### Tuning the minimum direct gap of NbAlAs2Br2 (single layer) through the biaxial strain in its plane

At which biaxial strain in its plane does the minimum direct gap of NbAlAs2Br2 (single layer) come to 0.779 eV, within 0.006 eV? This question is answered here with PBEsol calculations in VASP. Only the settings -1.6, -0.8, 0, +0.8 and +1.6 % were available for the runs.

Starting at 0 %, the calculation returns 0.751 eV.

The result is below the target, but with only one run it is not clear in which direction to change the setting, so I ran a second calculation at -1.6 %, giving 0.673 eV.

A straight line through the last two runs reaches the target at about +0.57 %, so the next run was made at the nearest available setting, +0.8 %, which gives 0.776 eV.

That is within the tolerance, so this run concluded the search.

For reference, every run from this search is collected in the following table, in the order they were made.

| strain (%) | minimum direct gap (eV) |
|---|---|
| 0 | 0.751 |
| -1.6 | 0.673 |
| 0.8 | 0.776 |